To identify which of 14 crystals of space group P4/mmm has a band gap of 1.82 eV within 0.09 eV, we compute the band gap of individual candidates sequentially with revPBE in GPAW. All calculations were performed on structures previously relaxed at the PBEsol level.

The following table gives the known mean atomic mass for all candidates.

| candidate | mean atomic mass (u) |
|---|---|
| Al3Cu2Ag | 52.65 |
| HfWCN | 97.09 |
| HfSnO4 | 60.20 |
| Cs2NaSbCl6 | 62.33 |
| RbLaSn2O6 | 55.78 |
| Al3Cu2Pt | 67.19 |
| ZrAl2PbO6 | 44.84 |
| HfTaPb2O6 | 86.98 |
| La3Al2BiO9 | 54.91 |
| Ba2Ca2CdPd3O8 | 57.15 |
| BaZrAl2O6 | 37.85 |
| Sr2HfTiO6 | 49.76 |
| Mg2ZrHfO6 | 41.43 |
| SrZrSnPbO6 | 60.07 |

Within crystals of space group P4/mmm, a higher mean atomic mass has mostly been found together with a smaller band gap in previous results, and this observation informs which candidate is examined next. The search starts with Cs2NaSbCl6, which gives 0.67 eV. The result being too low, the search proceeds to Mg2ZrHfO6, whose mean atomic mass of 41.43 u is lower. It returns 0.90 eV. The value lies below the target. The next candidate, BaZrAl2O6, has a lower mean atomic mass of 37.85 u and gives 1.76 eV. This identifies the crystal sought, and no further candidates need to be examined.